We look among 10 crystals that contain molybdenum for a density of 8.3 g/cm³ within 0.4 g/cm³, calculating one candidate after another with PBEsol in GPAW. The table gives the known mean atomic mass for every candidate.

| candidate | mean atomic mass (u) |
|---|---|
| IrMo3 (Pm-3n) | 120.02 |
| MoP (WC type) | 63.46 |
| PtMo (WC type) | 145.52 |
| MoS2 (P-3m1) | 53.36 |
| WMo (Cmmm) | 139.90 |
| PtMo3 (Cu3Au type) | 120.73 |
| TiMo (Cmmm) | 71.91 |
| MoSeS (P-3m1) | 68.99 |
| Mo3Si (Pm-3n) | 78.98 |
| Mo2C (P-3m1) | 67.97 |

The choice is guided by earlier results for crystals that contain molybdenum: a higher mean atomic mass mostly means a higher density.

The first candidate is MoS2, with a density of 5.1 g/cm³. Below the target, so a higher mean atomic mass is needed: Mo3Si, at 78.98 u, gives 9.1 g/cm³. A linear estimate places the target near a mean atomic mass of 73.86 u. Of the remaining candidates, TiMo (71.91 u) is closest and yields 7.8 g/cm³. No remaining candidate lies in the required mean atomic mass window of 71.91 u to 78.98 u, which follows from the results and the rule that guided the search. The search therefore stops here, after three runs. Closest was TiMo, at 7.8 g/cm³.